Of 12 crystals with the rock-salt structure, we looked for one with a maximum zone-centre phonon frequency without LO shift of 111 cm⁻¹ to within 10 cm⁻¹, calculating the maximum zone-centre phonon frequency without LO shift with PET-OMat-S in UPET for one candidate at a time. The mean nearest-neighbour distance of each candidate was known from earlier calculations:

| candidate | mean nearest-neighbour distance (Å) |
|---|---|
| LuTe | 3.022 |
| AgCl | 2.802 |
| TaN | 2.209 |
| SnAs | 2.898 |
| SnP | 2.799 |
| InAs | 2.875 |
| NdS | 2.876 |
| MoC | 2.184 |
| InS | 2.845 |
| SnSb | 3.090 |
| SnBi | 3.177 |
| DyAs | 2.912 |

Among crystals with the rock-salt structure, earlier results had shown that the maximum zone-centre phonon frequency without LO shift was mostly lower where the mean nearest-neighbour distance was larger. We used this to pick candidates.

The search began with InAs, at 94 cm⁻¹. Since the result was too low, we chose InS, with a smaller mean nearest-neighbour distance of 2.845 Å. It gave 113 cm⁻¹. This crystal was the one sought, which ended the search.